Calculations with r2SCAN in VASP were used to find the biaxial strain in the (010) plane at which the volume per atom of SiGeP2O (P2_1) is 19.701 Å³, within 0.030 Å³. Only 0, +0.5, +1 and +1.5 % can be run, and nothing in between.

At +1 % the result is 19.531 Å³.

The value so far is too low. Since stretching a crystal usually gives it more volume, the next setting to try is +1.5 %, which gives 19.712 Å³.

That is close enough to 19.701 Å³ to be within the tolerance, so no further runs are needed.